Memo: which of the crystals of space group P-3m1 that contain germanium meets the wanted volume per atom

The question is which of 13 crystals of space group P-3m1 that contain germanium has a volume per atom of 17.6 Å³, within 0.9 Å³. I calculate the volume per atom with PBEsol in VASP 6.6.1, one candidate at a time.

I start from the mean atomic mass, which is available for all candidates:

\begin{tabular}{lr}
\hline
candidate & mean atomic mass (u) \\
\hline
CuAgGe2 & 79 \\
Na2ZnGeO4 & 31 \\
NiGeS2 & 49 \\
NiRh2Ge3 & 80 \\
GeSn2Se3 & 91 \\
SrAl2Ge2 & 57 \\
GeSn2Te3 & 115 \\
Ba2GeTe3 & 122 \\
Rb2GeF6 & 40 \\
Rb2PtGe2 & 102 \\
Pt2Ge3 & 122 \\
Ge2Sn & 88 \\
Al2Co9Ge & 55 \\
\hline
\end{tabular}

Earlier results for crystals of space group P-3m1 that contain germanium show that those with a higher mean atomic mass mostly have a larger volume per atom. I used this to guide the choice.

1. First run: Ba2GeTe3, giving 36.1 Å³.
2. Since the result is above the target, I picked a crystal with a lower mean atomic mass: Al2Co9Ge, at 55 u. It gives 10.9 Å³.
3. From the last two runs, a straight line reaches the target at a mean atomic mass of about 73 u. I took CuAgGe2 (79 u), the nearest one left, and got 17.0 Å³.

The result meets the target value 17.6 Å³, so this is the crystal I was looking for.